Among 10 crystals of space group Cm, which one has a minimum direct gap of 1.6 eV, within 0.1 eV? PBE calculations in Quantum ESPRESSO are run for one candidate at a time. Formation energy for each candidate, from earlier calculations:

<table>
<tr><th>candidate</th><th>formation energy (eV/atom)</th></tr>
<tr><td>NaZrTiBiO6</td><td>−2.4530</td></tr>
<tr><td>Zn2GaIn3O8</td><td>−1.5463</td></tr>
<tr><td>Ga5AsP4</td><td>−0.4113</td></tr>
<tr><td>AlGa3InN5</td><td>−0.5000</td></tr>
<tr><td>NaLi3Ta2Nb2O12</td><td>−2.5002</td></tr>
<tr><td>KZrTiBiO6</td><td>−2.4760</td></tr>
<tr><td>GeSn5O6</td><td>−1.2245</td></tr>
<tr><td>LiZrTiBiO6</td><td>−2.4756</td></tr>
<tr><td>LuIn3O6</td><td>−1.9850</td></tr>
<tr><td>GeSn3O8</td><td>−1.4013</td></tr>
</table>

For crystals of space group Cm, earlier results indicate that the minimum direct gap is mostly smaller where the formation energy is higher. The search uses this to decide which candidate to try.

First candidate: GeSn3O8, with 1.0 eV. Below the target. A lower formation energy is needed, so LuIn3O6 comes next, with −1.9850 eV/atom. Its result is 1.6 eV. This is the one that was looked for, with the target of 1.6 eV met.